### Tuning the volume per atom of WSeO (P-6m2) by strain along [0001] under uniaxial stress

This search looks for the strain along [0001] under uniaxial stress that gives WSeO (P-6m2) a volume per atom of 15.31 Å³, within 0.03 Å³. All runs use rev-vdW-DF2 in VASP. The choice is limited to -4.5, -3, -1.5 and 0 %. Runs at other settings are not possible.

Starting point: -4.5 %. Result: 15.11 Å³.

Stretching a crystal usually gives it more volume. The value so far is too low. So -1.5 % is tried next. It gives 15.50 Å³.

A straight line through the last two runs reaches the target at about -3.0 %. The nearest available setting is -3 %. It gives 15.30 Å³.

This is within the tolerance. The search ends here.

The table below gives every run described above, in order.

| strain (%) | volume per atom (Å³) |
|---|---|
| -4.5 | 15.11 |
| -1.5 | 15.50 |
| -3 | 15.30 |